## The pressure that gives LaAgSb2 (P4/nmm) a chosen bulk modulus

At which pressure does the bulk modulus of LaAgSb2 (P4/nmm) reach 82.99 GPa? A deviation of 2.00 GPa is allowed. The runs use PBEsol in VASP 6.6.1. The settings at which a calculation may be performed are restricted to 0, 2, 4 and 8 GPa.

The first run is at 0 GPa. It gives 70.60 GPa. The first value was too low. It came from a setting at the end of the range. Every other setting lies on the same side. We try 2 GPa and get 79.43 GPa.

The direction was right. The step was too short. So 4 GPa is next, and it gives 87.82 GPa. No setting meets the target of 82.99 GPa. The target lies between the results for 2 GPa and 4 GPa. These two settings are neighbours. Neither result is within the tolerance. The closest is 2 GPa, at 79.43 GPa. A straight line between the two results reaches 82.99 GPa at about 2.8 GPa.